## Protocol: setting the strain normal to the plane of InGaZnO4 (R3m) through the biaxial strain in the (0001) plane

The question here is which biaxial strain in the (0001) plane gives InGaZnO4 (R3m) a strain normal to the plane of -0.6 %, to within 0.1 %. Calculations with PBE+D3(BJ), run in CP2K, are used to answer it. We can perform runs at -1.5, -0.75, +0.75 and +1.5 %, but at no other settings.

Starting at -0.75 %, the result is 0.7 %. Because a crystal that is stretched in a plane usually gets thinner across it, a result that is too high tells us which side to search next. The protocol takes +1.5 % and obtains -1.4 %. The last two runs, joined by a straight line, point to roughly +0.64 %. The closest setting that can be used is +0.75 %, and it yields -0.7 %. With this the target of -0.6 % is met within the tolerance, and the search is complete.